### Finding the strain along [100] under uniaxial stress that gives Al2Ga2AsP3 (Pm) a chosen mean nearest-neighbour distance

For Al2Ga2AsP3 (Pm), we search for the strain along [100] under uniaxial stress at which the mean nearest-neighbour distance equals 2.4031 Å within 0.0005 Å. All runs use GFN1-xTB in tblite. The set of possible settings consists of -1.6, -0.8, 0, +0.8 and +1.6 % and nothing in between.

A first run at 0 % returns 2.3992 Å. The current result is too low. We use the fact that stretching a crystal usually moves its atoms apart and choose +0.8 % as the next setting. This run gives 2.4021 Å. Still short of the target, we step further to +1.6 %, which returns 2.4045 Å. No available setting meets the tolerance. The neighbours +0.8 % and +1.6 % bracket the target 2.4031 Å, and +0.8 % comes closest with 2.4021 Å. Linear interpolation between them puts the target at about +1.13 %.